Films with (110) faces screened for a target electron affinity

There are 8 films with (110) faces to choose from. The aim is an electron affinity of 3.8 eV, within 0.1 eV. Candidates are calculated one after the other with r2SCAN in VASP 6.6.1. The structures used here come from an earlier relaxation with PBEsol.

We begin with known results. Earlier calculations provide the band gap of each candidate, as listed below.

| candidate | crystal structure | film | band gap (eV) |
|---|---|---|---|
| InP(110) | – | 8 Å, P at the surface | 1.61 |
| MgO(110) | rock salt | 8.9 Å | 2.61 |
| SrO(110) | rock salt | 7.2 Å | 2.32 |
| Y2Sc3N5(110) | I4/mmm | 9.3 Å | 0.46 |
| Ti3Sn3Te2S10(110) | – | 8 Å, Te at the surface | 0.26 |
| ZnO(110) | rock salt | 9.1 Å | 0.46 |
| AlAs(110) | zinc blende | 18.1 Å | 1.25 |
| Zn2SO(110) | P4/mmm | 9.5 Å | 1.07 |

Earlier results for films with (110) faces show a pattern. Those with a larger band gap mostly have a smaller electron affinity. This guides the choice of candidates.

The starting candidate is ZnO(110). The value obtained is 4.8 eV. The result lies above the target. We therefore turn to a crystal with a larger band gap: Zn2SO(110), at 1.07 eV. Its value is 4.5 eV. A straight line through the two latest results suggests a band gap of about 2.49 eV. Since MgO(110) lies nearest, at 2.61 eV, it is calculated next. The value is 2.2 eV. Drawing a straight line through the last two points, we expect the target at a band gap of roughly 1.54 eV. We take InP(110) (1.61 eV), the nearest remaining. The result is 3.8 eV. The calculation for InP(110) gives 3.8 eV, which meets the target of 3.8 eV. This required four runs.